For Si2GeC (Cm), the biaxial strain in the (001) plane is sought at which the in-plane stress equals -4.67 GPa to within 0.40 GPa. The runs use PBEsol in GPAW. Calculations can be done at -2, -1, +1 and +2 % and at no other setting.

The first run, at +2 %, gives 4.40 GPa. It is known that more stretching needs more tensile stress. With the current value too high, the search continues at +1 %, which yields 2.20 GPa.

A linear estimate from the last two runs puts the target at about -2.1 %. The nearest available setting, -2 %, gives -4.56 GPa. This agrees with -4.67 GPa to within the tolerance, and the search is complete.